The biaxial strain in the (001) plane at which CrW2MoC4 (Pmm2) reaches a target mean nearest-neighbour distance

The task: find the biaxial strain in the (001) plane at which CrW2MoC4 (Pmm2) has a mean nearest-neighbour distance of 2.1294 Å, to within 0.0008 Å. We compute with MACE-MPA-0 in MACE 0.3.16. The set of possible settings consists of -1.5, -1, -0.5 and 0 % and nothing in between.

At 0 %, the first calculation yields 2.1393 Å. We know that stretching a crystal usually moves its atoms apart. With the current value too high, this points to -1 %, which yields 2.1290 Å. That is close enough to the target 2.1294 Å, and the search ends. It takes two runs in total. Between the runs, an interpolation places the exact value of 2.1294 Å near -0.961 %.